**Searching crystals of four elements for a target minimum direct gap**

The task is to find which of 8 crystals of four elements has a minimum direct gap of 3.282 eV, within 0.090 eV. We calculate the minimum direct gap for one candidate at a time with PBE in GPAW. We did not relax the structures with the same method. They had already been relaxed with PBEsol. The following table gives the known mean atomic mass for each candidate.

```json
[
  {"candidate": "NaSr2AsI2", "structure": "P-6m2", "mean atomic mass (u)": 87.8},
  {"candidate": "AlGa2In3P6", "structure": "C222", "mean atomic mass (u)": 58.1},
  {"candidate": "ZrSiGeN4", "structure": "Cm", "mean atomic mass (u)": 35.4},
  {"candidate": "Mg2AlTlI8", "structure": "Cmmm", "mean atomic mass (u)": 107.9},
  {"candidate": "YV2BiO8", "structure": "I-4m2", "mean atomic mass (u)": 44.0},
  {"candidate": "Ba2TiPbO6", "structure": "Fm-3m", "mean atomic mass (u)": 62.6},
  {"candidate": "Sc2Al3In3O12", "structure": "R3", "mean atomic mass (u)": 35.4},
  {"candidate": "LiNb2HO6", "structure": "R3", "mean atomic mass (u)": 29.0}
]
```

Among crystals of four elements, a higher mean atomic mass mostly goes with a smaller minimum direct gap, according to earlier results. That helps us decide which candidate to try. For YV2BiO8, the first crystal we try, the result is 2.978 eV. Since the result is too low, the next candidate should have a lower mean atomic mass. We take ZrSiGeN4 (35.4 u) and get 0.298 eV. The result for ZrSiGeN4 breaks the rule of thumb, a reminder that the mean atomic mass is not the only factor. The search continues. Since the result is too low, the next candidate should have a lower mean atomic mass. We take LiNb2HO6 (29.0 u) and get 3.238 eV. With this result, the crystal we were after has been found.